We determine the biaxial strain in the (0001) plane for which the band gap of GaAlAs2 (P3m1) comes to 0.66 eV, within 0.05 eV, by a sequence of calculations with HSE06@PBE in GPAW 26.7.0. Structural relaxation preceded the calculations and was carried out with PBEsol. At settings other than 0, +1.5, +3 and +4.5 %, no runs could be done.

The search begins at 0 %, where the result is 1.56 eV. At the outermost setting the first result exceeds the target. The remaining candidates all lie on one side of it, so +3 % follows, with the result 1.02 eV. Drawing a straight line through the two most recent results gives an estimate of about +5.0 %. At the nearest available setting, +4.5 %, the value is 0.66 eV. The deviation from the target is now within the tolerance, and the search is concluded.

For reference, the complete sequence of runs is given below.

```
strain (%)  band gap (eV)
0                    1.56
3                    1.02
4.5                  0.66
```